**Screening of crystals that contain lithium for a target effective electron mass**

The target is an effective electron mass of 0.26 mₑ, with a tolerance of 0.02 mₑ, and the candidates are 11 crystals that contain lithium. Their effective electron mass is calculated individually with r2SCAN+D3(BJ) in GPAW 26.7.0. Values of the minimum direct gap are available for every candidate from prior calculations. They are given in the table.

| candidate | structure | minimum direct gap (eV) |
|---|---|---|
| Li2Se | antifluorite | 4.172 |
| LiAlO2 | R-3m | 7.609 |
| LiZnAs | half-Heusler | 1.340 |
| LiBiSCl2 | Cmcm | 2.808 |
| BaLi2S2 | P-3m1 | 3.401 |
| Li2S | rutile | 3.172 |
| Li2Te | antifluorite | 3.913 |
| Li2S | antifluorite | 5.028 |
| Li2O | antifluorite | 6.135 |
| LiZnP | half-Heusler | 2.304 |
| LiBe2BO3F2 | R32 | 7.362 |

For crystals that contain lithium, previous calculations indicate that the effective electron mass is mostly larger where the minimum direct gap is larger. The candidates are selected on this basis. The first calculation, for Li2S (rutile), yields an effective electron mass of 0.47 mₑ. Being above the target, the result points to a crystal with a smaller minimum direct gap. For LiZnAs, with 1.340 eV, the calculation gives 0.09 mₑ. The last two results, connected by a straight line, point to a minimum direct gap of about 2.160 eV. The next candidate is therefore LiZnP, whose minimum direct gap of 2.304 eV is closest. Its result is 0.31 mₑ. No match was found. The minimum direct gap of the wanted crystal should fall between 1.340 eV and 2.304 eV, judging by the results so far and the guiding rule, and no candidate left untried lies in that interval. Among the crystals computed in three runs, LiZnP came closest, with 0.31 mₑ.